To find out at which share of Te replaced by S the lattice parameter c of MgCd3Te2Se2 (Pm) equals 7.5458 Å within 0.0200 Å, a series of PBEsol runs was made in GPAW. The available runs cover 0, 25, 50, 75 and 100 %, and nothing in between or beyond.

We start at 0 %, which gives 7.6446 Å. An extreme setting was tried first. The value there is too high. Only one direction is left open. Setting 25 % is run next. It yields 7.5547 Å. That result is within the tolerance, which ends the search.